## The pressure needed for a chosen volume per atom in Si4GeC5 (Cm)

Target: a volume per atom of 10.92 Å³ for Si4GeC5 (Cm), with a tolerance of 0.04 Å³. We vary the pressure and calculate each case with GFN1-xTB in tblite 0.8.0. The settings we can actually compute are 0, 4, 8 and 12 GPa, and no others.

The first calculation is at 0 GPa, and it gives 11.46 Å³. We are too high at the moment. We know that pressure lowers the volume per atom. That points to 4 GPa, which gives 11.24 Å³.

A straight line through the last two runs reaches the target at about 9.8 GPa. The nearest available setting is 8 GPa, and it gives 11.04 Å³. Fit a straight line to the last two results and the target lands at roughly 10.4 GPa. At 12 GPa, the nearest setting, we get 10.85 Å³. Between 8 GPa and 12 GPa, which are neighbours, the result passes through 10.92 Å³. Still, neither run is within the tolerance. We report 12 GPa as the closest, at 10.85 Å³. A straight line between the two points gives about 10.5 GPa for the target.